Screening crystals of space group P3m1 by minimum optical phonon frequency

Among 10 crystals of space group P3m1, one with a minimum optical phonon frequency of 111.6 cm⁻¹ (tolerance 3.0 cm⁻¹) is sought. Each candidate is calculated separately, PET-OMAD-S+D3(BJ) in UPET.

Already available for all candidates is the mean atomic mass:

| candidate | mean atomic mass (u) |
|---|---|
| AlGa2As2P | 57.9 |
| AlGaPN | 35.4 |
| AlGaInN3 | 42.3 |
| ZnCdTe2 | 108.2 |
| Mo2TeSe3 | 92.7 |
| Ga2InSb3 | 103.3 |
| MgZnHgS3 | 64.4 |
| Zn2Cd4Se3S3 | 76.1 |
| ZnCdSe2 | 83.9 |
| YScGaN3 | 40.9 |

Among crystals of space group P3m1, a higher mean atomic mass has mostly gone with a lower minimum optical phonon frequency in earlier results. The search uses this to pick candidates.

Run 1, ZnCdTe2: 31.1 cm⁻¹.

Too low, so a crystal with a lower mean atomic mass is next: YScGaN3 (mean atomic mass 40.9 u). It gives 107.1 cm⁻¹.

Linear estimate: target near mean atomic mass 36.9 u. AlGaPN, at 35.4 u, is closest among those left and gives 110.3 cm⁻¹.

This crystal is the one that was looked for, and the search ends.